# Searching crystals of four elements for a chosen band gap

Which of 10 crystals of four elements has a band gap of 1.5 eV, within 0.2 eV? To answer this, we calculate the band gap with HSE06 in the unnamed plane-wave code, one candidate at a time.

The following table shows the formation energy of the candidates, as found in earlier calculations.

| candidate | formation energy (eV/atom) |
|---|---|
| Ni4CuSn2Sb (I4/mmm) | 0.16 |
| Al3NiCuPt (Amm2) | -0.59 |
| CaHf2PbO6 (Imm2) | -2.99 |
| Mg2Zr3TiO10 (Cm) | -3.30 |
| Zr3TiNi4Ge4 (P-43m) | -0.86 |
| Ca2GaAgTe4 (I-42m) | -0.94 |
| Ba2AgSbO6 (I4/m) | -1.67 |
| MgCu2SiSe4 (I-42m) | -0.69 |
| Cs4Sn4Br5Cl7 (Pm) | -1.43 |
| YSc3InN5 (Imm2) | -1.52 |

In earlier results for crystals of four elements, the formation energy and the band gap have mostly moved in opposite directions, so that a higher formation energy usually means a smaller band gap. We follow this pattern when choosing the next candidate.

1. Our first choice is Ba2AgSbO6, and its band gap turns out to be 2.1 eV.
2. Too high. YSc3InN5, with a higher formation energy of -1.52 eV/atom, comes next. It yields 1.6 eV.

Since the result lies within the tolerance of the target, this is the crystal we were searching for.